### Selecting from crystals that contain aluminium by minimum direct gap

The aim is to find which of 11 crystals that contain aluminium has a minimum direct gap of 4.55 eV, to within 0.10 eV. The minimum direct gap is calculated for one candidate at a time with PBE+D3 in SIESTA. Before these calculations, the structures had been relaxed using PBE. For each candidate, the mean atomic mass is known in advance:

| candidate | structure | mean atomic mass (u) |
|---|---|---|
| Al2AsP | P3m1 | 40 |
| LaAl3O6 | R3 | 32 |
| AlCuNCl | P3m1 | 35 |
| Al2O3 | R-3c | 20 |
| Al2GaP3 | I-4m2 | 36 |
| AlInCdO4 | R3m | 45 |
| AlInO3 | Cc | 38 |
| Al10SbAsP8 | Pm | 36 |
| AlGa3S6 | Cm | 43 |
| LuAl2GaO6 | R3 | 39 |
| AlGaIn2O6 | R3 | 42 |

For crystals that contain aluminium, previous results suggest that the minimum direct gap is mostly smaller when the mean atomic mass is higher, and the candidates are chosen with this in mind.

Starting with Al2AsP, the result is 1.93 eV.

The result falls short of the target, so a crystal with a lower mean atomic mass is needed. LaAl3O6, with 32 u, gives 4.60 eV.

This crystal is therefore the one that was looked for, and no further candidates need checking.